The formation energy of crystals that contain zinc: locating a crystal with a wanted value

The question is which of 9 crystals that contain zinc has a formation energy of -0.307 eV/atom, within 0.050 eV/atom. It is answered by calculating the formation energy of the candidates one by one, with PBE in SIESTA. For each candidate, the volume per atom has been calculated before. The values are as follows.

\begin{tabular}{lr}
\hline
candidate & volume per atom (Å³) \\
\hline
Cu2ZnSnS4 (I-4) & 20.59 \\
Li2Zn (I4/mmm) & 15.93 \\
ZnHgTeSe (P3m1) & 29.53 \\
Li6Zn2Ir6GeSn (Fmm2) & 14.16 \\
Zn2SeS (F-43m) & 21.74 \\
Zn3CdO4 (P-43m) & 13.51 \\
SrZn3O4 (R-3m) & 11.61 \\
MgZnNF (P3m1) & 14.32 \\
MgZnCd2O4 (Cm) & 14.59 \\
\hline
\end{tabular}

For crystals that contain zinc, the volume per atom and the formation energy have mostly risen together in earlier results: a larger volume per atom went with a higher formation energy. The next candidate is chosen on this basis.

The search is started with Zn3CdO4. Its formation energy comes out as -1.326 eV/atom. This result is too low, so a crystal with a larger volume per atom is chosen next: Zn2SeS, whose volume per atom is 21.74 Å³. It gives -0.783 eV/atom. By a linear estimate through the last two points, a volume per atom of about 28.95 Å³ would be needed. Of the candidates not yet calculated, ZnHgTeSe comes nearest, at 29.53 Å³, and its result is -0.339 eV/atom. This result lies within the tolerance, and the search among the crystals is stopped here after three runs.